At which biaxial strain in the (001) plane does the density of RuSi (CsCl type) come to 8.221 g/cm³, within 0.020 g/cm³? Calculations with PET-OMat-S, carried out in UPET 0.3.1, are used to answer this. Only the settings -1, 0, +1 and +2 % are available for the runs.

The first run, at 0 %, gives 8.475 g/cm³. With the value too high, the choice of the next setting follows from physics: stretching a crystal usually lowers its density. The run at +1 % gives 8.349 g/cm³. Taking the last two runs and assuming a straight line, the target is expected near +2.0 %. The nearest possible setting is +2 %, and it gives 8.223 g/cm³. The result agrees with the target of 8.221 g/cm³ within the tolerance, so the search is complete after three runs.